We need the biaxial strain in the (0001) plane that brings the volume per atom of Ta2WN3 (P3) to 10.61 Å³, within 0.03 Å³. Runs are made with r2SCAN in VASP. The calculations cover -4.5, -3, -1.5 and 0 %. No other settings are available.

At 0 %, the first calculation gives 11.26 Å³. The value so far is too high. Since stretching a crystal usually gives it more volume, the next setting is −3 %. It gives 10.82 Å³. A straight line through the last two runs reaches the target at about −4.4 %. The nearest available setting is −4.5 %. It gives 10.62 Å³. The result is close enough to 10.61 Å³. The search ends here, after three runs.